At which biaxial strain in the (001) plane does the volume per atom of Sr3ZrTi2O9 (P4/mmm) come to 13.4 Å³, within 0.1 Å³? Calculations with rigid-ion Morse, run in LAMMPS, are used to answer this. Only the settings -3, -1.5, 0, +1.5 and +3 % can be used for runs.

The first run is made at +1.5 %. Result: 13.2 Å³. The value so far is too low. Since stretching a crystal usually gives it more volume, +3 % was run next. It gave 13.5 Å³.

The target is reached within the tolerance, and the search is stopped. For exactly 13.4 Å³, interpolation gives about +2.50 %.